## Finding a target minimum direct gap among crystals of space group P-43m

This section records a search among 11 crystals of space group P-43m for one with a minimum direct gap of 4.040 eV, within 0.100 eV. Each candidate was calculated in turn with r2SCAN in the unnamed code. Earlier calculations give the formation energy of all candidates, as listed below.

```
candidate   formation energy (eV/atom)
B4PN3                            -0.59
GaAl3N4                          -1.37
AlIn3N4                          -0.43
Mg3ZnS4                          -1.49
Mg3ZnTe4                         -0.92
ScIn3N4                          -0.52
Li3VTe4                          -0.74
AlIn3Sb4                         -0.24
Mg3ZnSe4                         -1.30
Li4Zn4AsP3                       -0.65
Ga3InAs4                         -0.42
```

For crystals of space group P-43m, earlier results indicate that a higher formation energy mostly goes with a smaller value of minimum direct gap, and I chose the candidates with this in mind.

A first run for Li3VTe4 gives 1.344 eV.

Since the result is too low, the next candidate has a lower formation energy. I chose GaAl3N4 (-1.37 eV/atom), which gives 4.007 eV.

This crystal is the one I was looking for.